The aim is to identify the share of Si replaced by Ti for which SiO2 (P3_121) exhibits a volume per atom of 15.5 Å³ within 0.3 Å³. The calculations employ PBE as implemented in Quantum ESPRESSO 7.5. The available runs are restricted to settings of 0, 33.3, 66.7 and 100 %.

A first calculation is made at 100 %, giving 20.1 Å³. A result that is too high at the outermost setting leaves only one direction open. The subsequent run therefore used 33.3 %, for which the value was 15.3 Å³. This value lies within the tolerance, and the search therefore ends after two runs.